I looked for the biaxial strain in the (001) plane at which the band gap of Ga5InN6 (Cm) comes to 1.033 eV, within 0.010 eV, using PBE in CP2K. Settings other than -2, -1, 0, +1 and +2 % cannot be run.

Starting at 0 % gives 1.084 eV. The value lies above the target. To learn which way to go, a second run was made at -1 %, giving 1.121 eV. The linear estimate from the last two runs is about +1.4 %. The closest setting available is +1 %, giving 1.037 eV. The result is within the tolerance. The search is finished after three runs.